# Which biaxial strain in the (0001) plane gives Co5Cu3 (R-3m) the wanted volume per atom

Here is how I found the biaxial strain in the (0001) plane at which Co5Cu3 (R-3m) has a volume per atom of 11.431 Å³, to within 0.020 Å³. All runs were done with PET-OMat-S in UPET. I should add that I can only run the calculations at 0, +0.75, +1.5 and +2.25 % and at nothing in between.

I started at +0.75 % and got 11.319 Å³.

The value so far was too low, and since stretching a crystal usually gives it more volume, the next setting had to lie on the side that corrects this. I chose +1.5 %, which gave 11.440 Å³. Since this lies within the tolerance, the search was complete after two runs.